Finding the biaxial strain in the (001) plane that gives Cu2GePbS4 (I-4) a chosen minimum direct gap

For Cu2GePbS4 (I-4) we are looking for the biaxial strain in the (001) plane that gives a minimum direct gap of 1.051 eV, with a tolerance of 0.006 eV. The calculations use WC in GPAW. Before any of this, the structures had already been relaxed with r2SCAN. Keep in mind that runs are possible only at -2.4, -1.2, 0, +1.2 and +2.4 %, and at no other setting.

Starting at +1.2 %, we get 0.938 eV. That is too low, and from one run we can't tell which way to go. So we try 0 % as well, which gives 0.993 eV. A straight line through the two most recent points crosses the target at about −1.3 %. Running at the nearest setting, −1.2 %, gives 1.032 eV. We moved in the right direction but fell short. The next run is further on, at −2.4 %, and gives 1.048 eV. That is within the tolerance, and the search stops after four runs.